# VNi2 (Immm): the thickness of a film with (001) faces for a given density of states near the Fermi level

The question is which thickness of a film with (001) faces brings the density of states near the Fermi level of VNi2 (Immm) to 1.34 states/eV per atom within 0.04 states/eV per atom. It is answered by runs with r2SCAN in VASP. The structures were not relaxed with the method used here. They were relaxed with PBEsol first. Runs are possible only at 3.8, 7.5, 11.3 and 15 Å.

The search starts at 15 Å. The result is 1.06 states/eV per atom.

At the extreme setting of the first run, the value is too low. This leaves settings on one side only. The search moves to 7.5 Å. It gives 1.36 states/eV per atom. This is within the tolerance of the target. The search ends with two runs in total.